## Finding the pressure that gives SiGeSn2 (P-4m2) the wanted lattice parameter c

To find out at which pressure the lattice parameter c of SiGeSn2 (P-4m2) equals 5.98 Å within 0.01 Å, a series of PET-MAD-S 1.6 runs was made in UPET 0.3.1. We only have calculations at 0, 1.5, 3, 4.5 and 6 GPa, so those are the settings to choose from.

Starting at 6 GPa, we get 5.90 Å.
The value so far is too low. Since pressure usually shortens the lattice parameters, the next setting to try is 4.5 GPa, which gives 5.94 Å.
Drawing a straight line through the last two results puts the target near 3.0 GPa. The nearest setting we can use is 3 GPa, with a result of 5.98 Å.
It is within the tolerance, so the search is done after three runs.